**On the choice of strain along [1-100] under uniaxial stress that gives SiGe3 (P3m1) a desired transverse strain**

Calculations with PBEsol in GPAW are used to determine the strain along [1-100] under uniaxial stress at which SiGe3 (P3m1) attains a transverse strain of 0.3 %, to within 0.1 %. Runs are possible at no settings other than -2.4, -1.2, +1.2 and +2.4 %, so the question can be answered only to within the spacing of this set.

Starting at +1.2 %, one obtains -0.2 %. It is known that a crystal that is stretched in one direction usually shrinks across it. With the current value too low, this fixes the side on which the search must continue, and the run with -2.4 % returned 0.5 %.

Drawing a straight line through the last two points, one expects the target near -1.4 %. The run at -1.2 %, the nearest setting to this, yields 0.2 %. This lies within the tolerance, and the search ends here.